## Finding the pressure that gives Ti3VO8 (P-4m2) a target lattice parameter c

This workflow looks for the pressure that brings the lattice parameter c of Ti3VO8 (P-4m2) to 9.424 Å, with a tolerance of 0.010 Å. The calculations use PET-OMat-S in UPET 0.3.1. The set of settings for which runs can be carried out is fixed to 0, 2.5, 5 and 7.5 GPa.

The starting point is 0 GPa, and the result there is 9.693 Å. The current result is too high. Since pressure usually shortens the lattice parameters, the next setting is chosen on the side that corrects this, which is 5 GPa. It gives 9.511 Å. A linear estimate from the last two results places the target near 7.4 GPa. The next run is therefore at 7.5 GPa, the closest setting available, and it gives 9.423 Å. That is close enough to the target of 9.424 Å, and the search stops after three runs.

For reference, the following table gives each run in sequence, as it was performed.

```
pressure (GPa),c (Å)
0,9.693
5,9.511
7.5,9.423
```